The share of In replaced by Ga at which In2AsP (P-4m2) attains a mean nearest-neighbour distance of 2.4074 Å, within 0.0100 Å, is sought through calculations with PBE+D4 in VASP. The computed data cover only the settings 0, 25, 50, 75 and 100 %.

The first run, at 0 %, gives 2.5831 Å.

The next run uses 25 % and gives 2.4715 Å. It lies on the only remaining side, because the first run, at an extreme setting, was too high.

A straight line through the last two runs reaches the target at about 39 %, and the nearest available setting, 50 %, gives 2.4421 Å.

A linear estimate places the target at about 80 %. The run at the nearest setting, 75 %, yields 2.4113 Å.

As this lies within the tolerance, no further runs are needed. The search took four runs.